We look among 13 crystals of space group I4/mmm for one with a mean nearest-neighbour distance of 2.7287 Å, within 0.0300 Å. The mean nearest-neighbour distance is calculated for one candidate at a time, with TM in VASP 6.6.1.

We already know the mean atomic mass of all candidates. The table shows it.

```
candidate  mean atomic mass (u)
Ti2N2O                    27.95
TaPd2                    131.26
Sr2MoO4                   47.88
Ca2VO4                    27.87
CuRh2                     89.79
Pd2W                     132.23
Sr2WO4                    60.44
Sr3Ga2O6                  45.30
CaCu2Ge2                  62.49
ZrCo2Si2                  53.05
Hf2N2O                    80.20
In                       114.82
CaNi2Ge2                  60.54
```

In earlier results for crystals of space group I4/mmm, a larger mean nearest-neighbour distance mostly comes with a higher mean atomic mass. Candidates are chosen with this in mind.

The first candidate is CaNi2Ge2. Its mean nearest-neighbour distance comes out at 2.4961 Å. Below the target, the search moves to a higher mean atomic mass and takes Hf2N2O (80.20 u). This gives 2.0186 Å. The value for Hf2N2O moved away from the target. Thus mean atomic mass is not the only factor. We go on. Since the value is too low, we try TaPd2. Its mean atomic mass of 131.26 u is higher. The result is 2.7321 Å. This crystal is the one sought, and the search stops.